Search over biaxial strain in the (11-20) plane for a target density in BaTiO3 (R3m)

This search looks for the biaxial strain in the (11-20) plane that brings the density of BaTiO3 (R3m) to 5.89 g/cm³ within 0.01 g/cm³. All runs use MACE-MPA-0 in MACE. Runs are possible at -1.6, -0.8, 0, +0.8 and +1.6 % only, so the answer has to be one of these settings.

With the setting at +0.8 %, the first result is 5.67 g/cm³.

The value so far is too low. Since stretching a crystal usually lowers its density, the next setting is -0.8 %, which gives 5.82 g/cm³.

Linear estimation from the last two runs gives about -1.55 %. At -1.6 %, the closest setting available, the result is 5.89 g/cm³.

With this value inside the tolerance, the search stops after three runs.